**Selection among crystals that contain oxygen by transverse speed of sound**

The question is which of 14 crystals that contain oxygen has a transverse speed of sound of 2.979 km/s, within 0.080 km/s. The transverse speed of sound is calculated for one candidate at a time with SevenNet-l3i5 in SevenNet.

For each candidate, the table below gives the volume per atom obtained in previous calculations.

```
candidate,structure,volume per atom (Å³)
La3TiAl2O9,P4/mmm,11.559
AlGaIn2O6,R3,11.214
NaSr2AuO4,P4/mmm,15.480
Sr2CaRu3O9,P4/mmm,12.472
Zn2CdNiO4,Cm,13.421
HfPbO3,cubic perovskite,14.354
YTaO4,Cmmm,13.659
Mg4ZnO5,R-3m,9.751
Sr2AlBiO6,P4/mmm,13.466
La8SeS7O4,Pm,23.379
MgCd2Cu2HgO6,Cm,14.455
ZnIn2SnO6,R-3,12.943
SrIr2PbO6,Pmn2_1,12.827
BaCaNb2O6,P4/mmm,13.815
```

The selection relies on a trend found earlier for crystals that contain oxygen: a larger volume per atom mostly accompanies a lower transverse speed of sound. Starting with Zn2CdNiO4, one obtains 1.793 km/s. Since the value is too low, the search moves to a smaller volume per atom and takes Mg4ZnO5 (9.751 Å³), which yields 4.554 km/s. A straight line through the last two results places the target at a volume per atom of about 11.845 Å³. Of the remaining candidates, La3TiAl2O9 comes nearest (11.559 Å³), and it gives 3.783 km/s. This is too high, so a crystal with a larger volume per atom is taken next: ZnIn2SnO6, with a volume per atom of 12.943 Å³. It gives 2.805 km/s. A linear estimate from the last two results puts the target near a volume per atom of 12.697 Å³. The closest remaining candidate is SrIr2PbO6, with 12.827 Å³, which yields 2.296 km/s. The result for SrIr2PbO6 moved away from the target, contrary to the rule of thumb, so the volume per atom alone does not determine the outcome. The search continues. Being below the target, the result points to a crystal with a smaller volume per atom. For Sr2CaRu3O9, with 12.472 Å³, the calculation gives 2.988 km/s. With this result the search among the crystals is complete, after six runs.